Calculations with PBEsol in Quantum ESPRESSO show at which biaxial strain in the (001) plane the volume per atom of SrCl2 (fluorite) comes to 26.690 Å³, within 0.080 Å³. The available settings are -2, -1, 0, +1 and +2 %. No others can be used.

A first run at 0 % gives 27.451 Å³. The value so far is too high. It is known that stretching a crystal usually gives it more volume. The next run therefore used −2 % and gave 26.681 Å³.

The value falls within the tolerance. The search took two runs in all. The runs suggest, by interpolation, that 26.690 Å³ is reached exactly at about −1.98 %.